### Picking a crystal by density among crystals that contain sulfur

The question is which of 9 crystals that contain sulfur has a density of 7.922 g/cm³, within 0.100 g/cm³. I calculated the density with PBE in VASP, one candidate at a time. For each candidate, the mean atomic mass is already available:

| candidate | structure | mean atomic mass (u) |
|---|---|---|
| Cd3CoSe3S | Amm2 | 83.14 |
| LiGaSeS | Cm | 46.92 |
| Zn3SO2 | Imm2 | 43.37 |
| Hf3As2S3 | P-62m | 97.69 |
| Si2SeS3 | C2 | 38.55 |
| Ga2S3 | R-3c | 47.13 |
| V2CuAuS4 | P-6m2 | 61.33 |
| Zn3SnS4 | P4/mmm | 55.39 |
| SiTeS | I2_12_12_1 | 62.58 |

Earlier results for crystals that contain sulfur show that a higher mean atomic mass mostly goes with a higher density, so that's a useful guide for picking the next candidate.

1. The first candidate is Ga2S3, and its density comes out at 4.183 g/cm³.
2. Too low means going to a higher mean atomic mass. For Hf3As2S3 (mean atomic mass 97.69 u) the result is 7.883 g/cm³.

Hf3As2S3 comes out at 7.883 g/cm³, which is close enough to 7.922 g/cm³. The search took two runs.